The task is to find, among 11 films with (100) faces, a crystal whose ionisation energy is 4.29 eV within 0.10 eV. The calculations use PBE in the unnamed code. They are done one candidate at a time.

Earlier calculations give the band gap of each candidate. The table lists these values.

| candidate | crystal structure | film | band gap (eV) |
|---|---|---|---|
| Y2ScInN4(100) | I4/mmm | 9.5 Å | 0.390 |
| CuAsS(100) | Pnma | 5.7 Å | 0.182 |
| GdScO3(100) | Pnma | 5.8 Å | 2.755 |
| In3Cu5O4(100) | P2 | 4.5 Å | 0.446 |
| LaClO(100) | P4/nmm | 8.3 Å | 4.210 |
| TiWO5(100) | Pmn2_1 | 9.5 Å | 1.241 |
| Sr2HfRuO6(100) | I4/m | 5.7 Å | 0.194 |
| TaVO5(100) | Pmn2_1 | 9.4 Å | 1.631 |
| CaH2(100) | Pnma | 8.9 Å | 3.183 |
| Sc2GeTe3Se(100) | Imm2 | 14.5 Å | 0.519 |
| Ag2S(100) | Cmcm | 9.2 Å | 1.845 |

We know something from earlier results. In films with (100) faces, the ionisation energy is mostly higher when the band gap is larger. The search uses this. We calculate Y2ScInN4(100) first. Its ionisation energy is 3.43 eV. Below the target, so we move to a larger band gap. TaVO5(100) (1.631 eV) yields 6.56 eV. Drawing a straight line through the last two results gives about 0.731 eV for the band gap. Of those left, Sc2GeTe3Se(100) (0.519 eV) is nearest: 4.76 eV. The last result is too high. So the next candidate has a smaller band gap: In3Cu5O4(100), at 0.446 eV. It gives 4.25 eV. With 4.25 eV, In3Cu5O4(100) reaches the target of 4.29 eV. The search ends after four runs.